For GaInCu2O4 (P2/m), the strain along [100] under uniaxial stress that gives a volume per atom of 12.052 Å³ within 0.009 Å³ is determined with PET-MAD-S 1.6, using UPET 0.3.1. Only the settings -3, -2, -1 and 0 % are available for runs.

A value of 12.222 Å³ results from the initial run at 0 %. The value obtained so far is too high. Since stretching a crystal usually gives it more volume, -2 % was run next, and 12.105 Å³ was obtained. By linear estimate, the target should be reached at about -2.9 %. The next run is therefore made at -3 %, which gives 12.049 Å³. This lies within the tolerance of the target, and the search is stopped here.